This part of the data set records a search for the biaxial strain in its plane that brings the mean nearest-neighbour distance of TiSnSe4 (single layer) to 2.5709 Å, to within 0.0009 Å, using calculations with PET-OMAD-S in UPET. Because runs are possible only at -1.5, -0.75, 0, +0.75 and +1.5 %, any setting outside this list lies beyond what the data set can address.

Starting at 0 %, the value obtained is 2.5792 Å. The result up to here was too high. Given that stretching a crystal usually moves its atoms apart, the appropriate next setting was −1.5 %, and it gave 2.5703 Å. This meets the target of 2.5709 Å within the tolerance, and the search stopped after two runs in total. The interpolated setting for exactly 2.5709 Å lies at about −1.399 %.